At what share of As replaced by P does the lattice parameter b of As2Te3 (C2/m) reach 4.1526 Å, within 0.0080 Å? Calculations with rVV10 in the unnamed plane-wave code are used to answer this. Calculations are available only at 0, 25, 50, 75 and 100 %.

We start at 100 %, which gives 4.0046 Å. The first run sat at the limit of the available settings and fell short of the target. The next run, with 75 %, gives 4.0632 Å. The last step went in the right direction but not far enough, so the next run is at 50 %. It gives 4.0830 Å. The value moved toward the target without reaching it. A run further on, at 25 %, gives 4.1269 Å. Drawing a straight line through the last two results gives about 10 % for the target. We use 0 %, the nearest available setting, and obtain 4.1574 Å. This meets the target of 4.1526 Å within the tolerance, and no further runs are needed.